The aim is to locate the pressure for which the volume per atom of TaN (WC type) comes to 10.54 Å³ within 0.02 Å³, using PBEsol in the unnamed plane-wave code. We can run the calculation at 0, 3, 6 and 12 GPa and at no other setting.

The search begins at 0 GPa, which gives 10.63 Å³.

At this point the result is too high. We know that pressure lowers the volume per atom, so the search moves to 6 GPa, and that run gives 10.46 Å³.

A straight line through the last two runs reaches the target at about 3.2 GPa. The nearest available setting is 3 GPa, which gives 10.54 Å³.

That is within the tolerance of the target, so the search stops here.